The goal was to find, among 8 point defects in crystals that contain arsenic, a crystal with a change in volume per atom of 0.586 %, give or take 0.100 %. Candidates were calculated one by one with PBEsol in the unnamed plane-wave code.

Previous calculations supplied the starting point, namely the distance to the site's neighbours of each candidate, listed here.

| candidate | crystal structure | defect | mean distance to neighbours (Å) |
|---|---|---|---|
| In7SbAs6 | I-4m2 | 7.14% Sn | 2.75 |
| EuAl2GaAs | P3m1 | Hg-doped, cell of 30 atoms | 2.91 |
| Y4ScAs5 | I4/m | Ca-doped, cell of 40 atoms | 2.92 |
| YAlAsP | Pmm2 | 25% Si | 2.36 |
| Ga3InAs4 | R3m | Sn-doped, cell of 48 atoms | 2.59 |
| BaZnAsF | P4/nmm | 25% Te | 2.78 |
| Ga3In2AsN4 | P1 | Be-doped, cell of 30 atoms | 1.77 |
| Ga4As3P | Amm2 | Se-doped, −1.5% biaxial strain in the (001) plane, cell of 32 atoms | 2.52 |

The choice of candidates drew on a pattern seen earlier in point defects in crystals that contain arsenic: where the distance to the site's neighbours was larger, the change in volume per atom was mostly larger as well.

The first candidate was YAlAsP with 25% Si, with a change in volume per atom of −1.685 %. That was too low, so the next candidate had a larger distance to the site's neighbours: BaZnAsF with 25% Te, with 2.78 Å. It gave 3.940 %. The last two points, on a straight line, placed the target at a distance to the site's neighbours of about 2.53 Å. Among those left, Se-doped Ga4As3P with 2.52 Å came closest. Its result was 0.756 %. The search ended without a match. Judging by the results so far and the rule that had guided the search, the crystal we wanted should have had a distance to the site's neighbours between 2.36 Å and 2.52 Å, yet none of the untried candidates fell in that range. The closest result, after three runs, was that of Se-doped Ga4As3P, at 0.756 %.